Here, vdW-DF-cx calculations in SIESTA locate the biaxial strain in the (0001) plane that gives ZnSiAsP (R3m) a density of 4.16 g/cm³ to within 0.01 g/cm³. Only the settings -3, -2, -1 and 0 % are available for this search.

The search begins at 0 %, which yields 3.99 g/cm³.

The current value is too low. It is known that stretching a crystal usually lowers its density. This points the search to -2 %, and the run there gives 4.10 g/cm³.

By a linear estimate from the last two runs, the target lies at about -3.1 %. At the nearest setting, -3 %, the result is 4.16 g/cm³.

With this result inside the tolerance, the search concludes after three runs.